## Finding a crystal with a set band gap among crystals that contain arsenic

The question in this part is which of 15 crystals that contain arsenic has a band gap of 1.381 eV, within 0.060 eV, where the band gap is calculated for one candidate at a time with revPBE in GPAW. For the structures, I used geometries that had been relaxed earlier with PBEsol.

The table below lists the known mean atomic mass of all the candidates.

| candidate | structure | mean atomic mass (u) |
|---|---|---|
| Ga3As2P | Imm2 | 65 |
| BaNi2As2 | C2/m | 81 |
| Cd2As3I | C2/c | 96 |
| In6AsP5 | C222 | 77 |
| In3SbAs2 | P3m1 | 103 |
| MnCoAs4 | P2/m | 69 |
| InAs | zinc blende | 95 |
| GaIn2AsP2 | Imm2 | 73 |
| VZn2AsO7 | C2/m | 34 |
| GaInAsP | Cm | 73 |
| GaFeAs2O6 | R3 | 37 |
| AlGa6InAs2P6 | P1 | 56 |
| AlGa2As3 | Imm2 | 65 |
| Ga3As2P | P6_3mc | 65 |
| InPt2As | Pmn2_1 | 145 |

Previous results for crystals that contain arsenic reveal a tendency for a higher mean atomic mass to accompany a smaller band gap, and the candidates were chosen with this in mind.

I started with VZn2AsO7, and its band gap comes out as 2.467 eV. This is too high, so the next candidate should have a higher mean atomic mass: BaNi2As2, with a mean atomic mass of 81 u, which gives 0.000 eV. Drawing a straight line through the last two results, the target would be reached at a mean atomic mass of about 55 u, so the nearest remaining candidate, AlGa6InAs2P6 (56 u), was calculated next and gives 1.421 eV. This is close enough to the target of 1.381 eV, so this crystal is the one that was sought, found after three runs.